This page follows a search among 13 films with (11-20) faces for an ionisation energy of 5.54 eV, within 0.05 eV. Each candidate gets its own LDA calculation in GPAW 26.7.0. The crystal structures used here are relaxed beforehand with PBEsol. For each candidate, we already know the band gap from previous calculations. The table collects these values.

| candidate | crystal structure | film | band gap (eV) |
|---|---|---|---|
| MgO(11-20) | wurtzite | 9.9 Å | 3.1 |
| Ga2AsN(11-20) | – | 7 Å, As at the surface | 0.6 |
| GaP(11-20) | wurtzite | 7.7 Å | 1.7 |
| GaBSb2(11-20) | R3m | 4.0 Å | 1.0 |
| MgGeN2(11-20) | P3m1 | 9.6 Å | 0.8 |
| Pb2TeSe(11-20) | R-3m | 8.9 Å | 0.9 |
| Sc2Al3B5N10(11-20) | – | 7 Å, Sc at the surface | 1.9 |
| Al3AsP2(11-20) | P3m1 | 7.8 Å | 1.2 |
| Cd2PI(11-20) | R3m | 8.7 Å | 1.3 |
| MgBeO2(11-20) | P3m1 | 13.5 Å | 3.4 |
| Na4H2ICl(11-20) | – | 7 Å, I at the surface | 3.1 |
| CaLiAlF6(11-20) | P312 | 10.0 Å | 6.2 |
| In3SbP2(11-20) | P3m1 | 6.5 Å | 0.4 |

Earlier results for films with (11-20) faces suggest a rule of thumb. If the band gap is larger, the ionisation energy is mostly higher as well, and this steers the search. The first candidate is CaLiAlF6(11-20), and its ionisation energy comes out as 8.83 eV. This is too high, so we move to a crystal with a smaller band gap: GaP(11-20), with 1.7 eV. It gives 5.68 eV. From the last two points, a straight line gave about 1.5 eV for the band gap at the target. Cd2PI(11-20), with 1.3 eV, was nearest among those left and gave 5.51 eV. This is the crystal we look for, and no further candidates are needed.